### Finding a crystal with a given ionisation energy among films that contain nitrogen

The task: among 15 films that contain nitrogen, find one with an ionisation energy of 5.88 eV, give or take 0.10 eV. Each candidate is calculated separately with HSE06@PBE, using GPAW 26.7.0. The atomic positions and cell shapes were taken from a relaxation with PBE. Here is the band gap of each candidate, taken from earlier calculations.

```
candidate        crystal structure    film  band gap (eV)
Ga3InN4(010)                    Cm   8.3 Å           2.10
GaBPN(11-20)                   R3m   4.8 Å           1.37
AlN(110)               zinc blende   9.3 Å           3.84
SiGeN2O(001)                  P2_1   9.7 Å           3.96
Si2N2O(110)                 Cmc2_1  14.2 Å           5.18
LiSi2N3(110)                Cmc2_1   9.2 Å           4.94
Mg2ZnSi3N6(010)                 Cm  13.8 Å           2.51
BN(11-20)                 wurtzite  10.2 Å           5.51
AlIn2N3(100)                Cmc2_1  10.3 Å           1.79
AlGaB2N4(11-20)               P3m1   7.2 Å           3.29
MgGeN2(11-20)                 P3m1   9.7 Å           1.86
Al4N3F3(100)                    C2   4.1 Å           1.60
GaN(110)               zinc blende  11.3 Å           2.59
YAl3N4(100)                   C2/m  19.8 Å           2.21
Ca3BN3(110)                 P4/mmm  10.1 Å           1.77
```

To choose the next candidate, we use a trend from earlier results for films that contain nitrogen: where the band gap is larger, the ionisation energy is mostly higher too. Our first calculation is for Si2N2O(110), and it gives an ionisation energy of 7.70 eV. That's above the target. Next is AlGaB2N4(11-20), whose band gap is smaller at 3.29 eV, and it gives 5.92 eV. That matches the target of 5.88 eV, so the search ends with this crystal.